The minimum direct gap of HfSnO4 (I4_1/a) is to be brought to 5.15 eV, within 0.02 eV, by a suitable choice of pressure. The calculations use HSE06@PBE in GPAW. Structural relaxation had been done earlier, with r2SCAN. For this question the available settings are 0, 4, 8 and 12 GPa. No other values can be computed.

The result of the first run, at 0 GPa, is 4.85 eV. The first run used a setting at one end of the available range, and its result was too low. Only settings on one side of it remain, so the next run uses 4 GPa, which gives 5.00 eV.

The last two results, joined by a straight line, reach the target at about 8.0 GPa. A run at 8 GPa, the nearest setting, gives 5.15 eV. This meets the target of 5.15 eV within the tolerance, and no further runs are needed.